**Finding the share of N replaced by C at which Mg4TiN4 (P-43m) reaches a set lattice parameter a**

At which share of N replaced by C does the lattice parameter a of Mg4TiN4 (P-43m) reach 4.84 Å, within 0.01 Å? I answer this with PBE calculations in VASP 6.6.1. Runs are possible at 0, 6.25, 12.5 and 25 %, and at no settings outside this list.

Starting at 12.5 %, I get 4.88 Å. This is too high. To learn which way to move, I run a second point at 25 %, which gives 4.91 Å. The direction was wrong, so the next run is at 0 %, on the other side. It yields 4.84 Å. This result is close enough to the target of 4.84 Å, and I end the search after three runs.